Question: for which biaxial strain in the (0001) plane is the in-plane stress of Ga2TeSe (P6_3mc) equal to 1.26 GPa, within 0.10 GPa? I settle it with calculations at the rev-vdW-DF2 level in VASP 6.6.1. I can only carry out calculations at -1.6, -0.8, +0.8 and +1.6 % and at no other setting.

Starting at +0.8 %, I get 0.69 GPa. So far the value is too low. From physics, more stretching needs more tensile stress. I therefore continue with +1.6 %, and the result is 1.33 GPa. With this I have met the target of 1.26 GPa after two runs. Interpolating between the runs, I would expect exactly 1.26 GPa at about +1.512 %.